This search asks which biaxial strain in the (001) plane gives Ba2HfTiO6 (Fm-3m) a volume per atom of 13.59 Å³, with a tolerance of 0.03 Å³. The answer comes from a series of calculations with PBE in VASP 6.6.1. Only -1.2, 0, +1.2 and +2.4 % are available as settings for the runs, and any answer must be chosen from among them.

A first run at 0 % gives us 13.83 Å³. Since the result so far is too high and since stretching a crystal usually gives it more volume, the sensible next step is -1.2 %. Running it gives 13.61 Å³. That result is close enough to the target, 13.59 Å³, and the search ends after two runs.